Target electron affinity in films with (11-20) faces that contain tellurium: candidate search

Which of 11 films with (11-20) faces that contain tellurium has an electron affinity of 3.9 eV, within 0.1 eV? The electron affinity is calculated with PBEsol in VASP for one candidate at a time.

Band gap from earlier calculations, by candidate:

```
candidate	crystal structure	film	band gap (eV)
HgCdTe2(11-20)	R3m	9.2 Å	0.943
ZnCd4Te4Se(11-20)	R3m	8.9 Å	1.400
MnHgTeSe(11-20)	P3m1	4.4 Å	0.574
AlCuTe2(11-20)	P3m1	6.4 Å	0.229
ZnAlSbTe(11-20)	R3m	4.3 Å	1.743
SnPbTeS(11-20)	R3m	4.3 Å	1.193
GeSnTe2(11-20)	C2/m	4.3 Å	0.460
GeTe(11-20)	R3m	4.2 Å	0.380
Mg4TeSeS2(11-20)	P3m1	4.2 Å	3.063
MgHgTe2(11-20)	R3m	9.2 Å	1.299
LiSbTe2(11-20)	P-3m1	4.3 Å	0.952
```

Guide for the choice: in earlier results on films with (11-20) faces that contain tellurium, those with a larger band gap mostly had a smaller electron affinity.

MnHgTeSe(11-20) is calculated first: 4.3 eV.

Too high. Next is MgHgTe2(11-20), with the larger band gap of 1.299 eV, giving 4.1 eV.

The last two results, joined by a straight line, place the target near a band gap of 2.024 eV. ZnAlSbTe(11-20), with 1.743 eV, is closest of those left. Result: 3.5 eV.

A straight line through the last two results puts the target at a band gap of about 1.447 eV. Nearest among those left: ZnCd4Te4Se(11-20) (1.400 eV), giving 3.9 eV.

This is the crystal that was sought. The search ends.